Our aim is to find the biaxial strain in the (100) plane at which ScAl2Ga2InN6 (Cm) has a volume per atom of 12.540 Å³, within 0.010 Å³. To this end we carry out a series of MACE-MPA-0 calculations in MACE. In answering this, we are restricted to the settings at which a run can be made, namely -0.5, 0, +0.5 and +1 %.

We begin at 0 %, where the calculation yields 12.472 Å³.

We know that stretching a crystal usually gives it more volume. With the current value too low, this points us toward +1 %, and the run there gives 12.615 Å³.

If we draw a straight line through the last two results, it meets the target at roughly +0.48 %. We therefore run at +0.5 %, the closest setting available, and obtain 12.544 Å³.

This meets the target of 12.540 Å³ within the tolerance, which brings the search to an end.